Calculations with VASP at the PBE+D4 level were carried out candidate by candidate to find which of 12 crystals that contain magnesium has a band gap of 1.8 eV within 0.2 eV. Structural relaxation preceded these calculations and was done with PBEsol. For every candidate, the mean atomic mass was available beforehand and is given below.

```
candidate,mean atomic mass (u)
MgZn4Te2Se3 (R3m),78
Mg2CdHg3O6 (R3),72
CaMgSi2O6 (R-3),22
MgCd3S4 (Cmmm),61
MgCdSeS (R3m),62
MgCdTe2 (R3m),98
MgZn3S4 (Pm),44
Mg3CdF8 (Cmmm),28
CaMgC2O6 (R-3),18
MgCdTe2 (P3m1),98
Mg2ZnSi2 (P2/c),34
MgSe (wurtzite),52
```

In earlier results for crystals that contain magnesium, crystals with a higher mean atomic mass mostly had a smaller band gap, which guides the selection here.

1. We began with Mg2CdHg3O6, whose band gap comes out as 0.0 eV.
2. The value lies below the target, and the next candidate, MgZn3S4, has a lower mean atomic mass of 44 u. It yields 2.4 eV.
3. On a linear estimate from the two most recent results, the target corresponds to a mean atomic mass near 51 u. The closest remaining candidate is MgSe, at 52 u. Its result is 2.7 eV.
4. The value for MgSe departs further from the target, against the expected trend, so the mean atomic mass is evidently not the only factor. Being too high, this led us to a candidate with a higher mean atomic mass, namely MgCdSeS (62 u), for which the calculation gives 1.7 eV.

This crystal is therefore the one that was looked for, and the search ends after four runs.